The aim is to find, among 10 crystals that contain arsenic, one with a band gap of 1.311 eV (tolerance 0.050 eV). Candidates are calculated one by one using PBE+D3 in CP2K 2026.2. The calculations use structures previously relaxed with a different method, PBEsol.

The candidates and their previously known mean atomic mass are listed here.

| candidate | mean atomic mass (u) |
|---|---|
| Al2Ga2AsP3 (Pm) | 45.16 |
| Al5SbAs3P (R3m) | 51.24 |
| AlGa4As5 (Imm2) | 68.05 |
| Al5In2As7 (I-4m2) | 63.50 |
| GaInAsN (P3m1) | 68.37 |
| Al5As2P3 (Imm2) | 37.77 |
| Al5As2P3 (I-4m2) | 37.77 |
| Ga5SbAs3P (R3m) | 72.61 |
| GaIn3As2P2 (Cm) | 78.25 |
| AlIn3AsP3 (Aem2) | 67.41 |

Earlier work on crystals that contain arsenic suggests that their mean atomic masses and band gaps mostly move in opposite directions, a higher mean atomic mass going with a smaller band gap. That guided the selection here. First candidate: AlIn3AsP3, 0.929 eV. The value is below the target, so Al5SbAs3P is chosen for its lower mean atomic mass of 51.24 u. Its result is 0.492 eV. The rule of thumb fails for Al5SbAs3P: its result is further from the target than before. Mean atomic mass therefore cannot be the only factor, and the search continues. As the result falls short of the target, the next candidate has a lower mean atomic mass. Al5As2P3 (Imm2) (37.77 u) yields 1.357 eV. Al5As2P3 (Imm2) gives 1.357 eV and so meets the target. In all, three runs were needed.